This search goes through 13 crystals that contain nickel one at a time, calculating the density of states near the Fermi level with AM05 in VASP, until one reaches 0.647 states/eV per atom within 0.030 states/eV per atom. The geometries used here come from an earlier relaxation with r2SCAN.

Below, for each candidate, is its mean atomic mass, which is known beforehand.

\begin{tabular}{lrr}
\hline
candidate & structure & mean atomic mass (u) \\
\hline
NbNi3 & Pmmn & 67.2 \\
Ni2Pd2SiGe3 & Pm & 72.0 \\
NiCu4 & R-3m & 62.6 \\
Ni2Pt2SiGe3 & Pm & 94.2 \\
Ca2Ni2O5 & P4/mmm & 30.8 \\
Co3Ni4Cu3 & P3m1 & 60.2 \\
SrNiS2O & Cmcm & 45.3 \\
Al2CoNi & P2\_1 & 42.9 \\
GaNi5P & P4/mmm & 56.3 \\
NiCuAg2Sn4 & C2/m & 101.6 \\
MnCo5Ni2 & I4/mmm & 58.4 \\
In3Ni2 & P-3m1 & 92.4 \\
NiGe & P6/mmm & 65.7 \\
\hline
\end{tabular}

Previous results suggest that, for crystals that contain nickel, the density of states near the Fermi level is mostly lower where the mean atomic mass is higher. Candidates are picked with this in mind. We begin with MnCo5Ni2. Its density of states near the Fermi level is calculated as 1.192 states/eV per atom. As the result is above the target, the next candidate should have a higher mean atomic mass. NiCuAg2Sn4, at 101.6 u, comes out at 0.358 states/eV per atom. The last two results, joined by a straight line, point to a mean atomic mass of about 86.6 u. Running In3Ni2 (92.4 u), the nearest remaining, gives 0.338 states/eV per atom. The result for In3Ni2 moved away from the target, against the rule of thumb, so mean atomic mass is not all that counts. The search goes on. As the result is below the target, the next candidate should have a lower mean atomic mass. Ni2Pd2SiGe3, at 72.0 u, comes out at 0.360 states/eV per atom. Since that is too low, Co3Ni4Cu3 is run next for its lower mean atomic mass (60.2 u). It gives 0.964 states/eV per atom. By a linear estimate the target sits at a mean atomic mass of about 66.4 u, so the next candidate is NiGe, with 65.7 u, the nearest of those left. Result: 0.642 states/eV per atom. This is the crystal we were looking for, so the search stops here.